## Tuning the mean nearest-neighbour distance of AlH3 (Pnnm) by biaxial strain in the (010) plane

For AlH3 (Pnnm), the mean nearest-neighbour distance should reach 1.6850 Å, give or take 0.0010 Å. The setting varied is the biaxial strain in the (010) plane, and each run uses PBEsol in VASP. Runs are available only at the following settings: -4.5, -3, -1.5 and 0 %.

At 0 %, the starting point, the result is 1.7123 Å. The value so far is too high. Since stretching a crystal usually moves its atoms apart, the next setting to try is -1.5 %, and it gives 1.7026 Å. A straight line through the last two runs reaches the target at about -4.2 %. The nearest available setting is -4.5 %, which gives 1.6845 Å. This is close enough to 1.6850 Å, so no further runs are needed.

The following table gathers every run described so far, listed in the order they were done.

| strain (%) | mean nearest-neighbour distance (Å) |
|---|---|
| 0 | 1.7123 |
| -1.5 | 1.7026 |
| -4.5 | 1.6845 |